Target for this search: a band gap of 1.354 eV, within 0.060 eV, among 13 crystals that contain gallium. The candidates are calculated one by one with PBE+D3(BJ) in VASP 6.6.1. Structural relaxation was carried out separately, with r2SCAN, before the present calculations. The mean atomic mass of each candidate, known beforehand, is given in the table below.

```
candidate	mean atomic mass (u)
GaInS3 (Cc)	56.1
Ba6GaBiO2 (P4/mmm)	113.5
Ga3AsP2 (P3m1)	57.7
GaAs (wurtzite)	72.3
MgGa2O4 (Imma)	32.5
Sr6GaBiO2 (P4/mmm)	83.6
GaInAs2 (R3m)	83.6
Ga2HgSe4 (I-4)	93.7
AlGaIn2S6 (P1)	51.9
Ba3Sr3GaBiO2 (P-4m2)	98.6
GaAs (zinc blende)	72.3
GaP (zinc blende)	50.3
Al4GaSb5 (R3m)	78.6
```

Previous results for crystals that contain gallium point to an opposing tendency, namely that a higher mean atomic mass mostly accompanies a smaller band gap. This informs the choice.

The search began with GaAs (zinc blende). Its band gap came out as 0.469 eV. Too low. Following the rule of thumb, GaP was chosen next for its lower mean atomic mass of 50.3 u, and it gave 1.595 eV. The straight line through the two latest results met the target at a mean atomic mass of about 55.0 u, and GaInS3, at 56.1 u, was the nearest candidate left. It gave 1.393 eV. The result matches the target of 1.354 eV, so this is the crystal that was looked for. The search took three runs.